# Selecting from films that contain germanium by ionisation energy

Calculations with r2SCAN in the unnamed plane-wave code are run on 12 films that contain germanium in turn. The aim is an ionisation energy of 5.222 eV. The tolerance is 0.200 eV.

Each candidate has a mean nearest-neighbour distance from earlier calculations. These values are collected in the following table.

| candidate | crystal structure | film | mean nearest-neighbour distance (Å) |
|---|---|---|---|
| GeSn5C4(11-20) | R3m | 7.5 Å | 2.19 |
| GeO2(110) | rutile | 15.7 Å | 1.85 |
| Ti2Pt2SiGe(11-20) | R3m | 10.4 Å | 2.49 |
| BaAlGeF(101) | P4/nmm | 3.9 Å | 2.52 |
| TiPtGe(110) | half-Heusler | 10.5 Å | 2.52 |
| GeSn4Te5(100) | I4 | 9.8 Å | 2.88 |
| SiGeO4(010) | Cmmm | 12.3 Å | 1.79 |
| Ge2BiSbTe5(010) | Cm | 9.1 Å | 2.78 |
| Cu2GeS3(100) | Imm2 | 7.5 Å | 2.21 |
| CuGeAsSe(11-20) | R3m | 3.9 Å | 2.34 |
| ZrGe2O6(10-11) | P-31m | 12.4 Å | 1.87 |
| HfGeSe(100) | P4/nmm | 7.4 Å | 2.65 |

Among films that contain germanium, a larger mean nearest-neighbour distance mostly goes with a lower ionisation energy. The search uses this to choose the next candidate. Candidate one is TiPtGe(110). It yields 4.383 eV. The value is too low. CuGeAsSe(11-20) is calculated next, because its mean nearest-neighbour distance of 2.34 Å is smaller. The result is 5.325 eV. This crystal meets the tolerance. The search among candidates is complete.